I wanted to find the biaxial strain in the (001) plane at which the volume per atom of Li6WSiTe8 (P-42m) reaches 37.5 Å³, within 0.1 Å³, using PBE calculations in the unnamed plane-wave code. I can only run calculations at the following settings: -1.6, -0.8, 0, +0.8 and +1.6 %.

At 0 %, the first result was 36.5 Å³.

The last value was too low. Because stretching a crystal usually gives it more volume, I chose +1.6 % for the next run, and it gave 37.5 Å³. The result lies within the tolerance of the target, so no further runs are needed.